The question is at which strain along [0001] under uniaxial stress the volume per atom of Li2TaNbO6 (R-3) reaches 10.49 Å³, within 0.01 Å³. Calculations with PBEsol in VASP 6.6.1 are used to answer it. It should be recorded that runs were possible at -3.6, -2.4, -1.2 and 0 % and at no other settings.

The initial run at -1.2 % returned 10.53 Å³. The present result is too high, and because stretching a crystal usually gives it more volume, the appropriate side of the range is clear. The next run, at -3.6 %, returned 10.44 Å³.

A linear estimate from the last two results places the target near -2.3 %. The run at -2.4 %, the closest setting available, gave 10.48 Å³. The target is thus met within the tolerance, and the search concludes.